**Mean nearest-neighbour distance of Si6GeC (Cm) as a function of biaxial strain in the (100) plane**

Which biaxial strain in the (100) plane gives Si6GeC (Cm) a mean nearest-neighbour distance of 2.1404 Å, to within 0.0020 Å? Calculations with r2SCAN in GPAW are used to find out. Consider only -3.6, -2.4, -1.2 and 0 %, since runs at any other setting are not possible here.

We begin at 0 % and obtain 2.1518 Å. With the value too high, the next setting is chosen on the side indicated by the fact that stretching a crystal usually moves its atoms apart. This is -1.2 %, and the result is 2.1393 Å. The value is accepted. In total, two runs were made.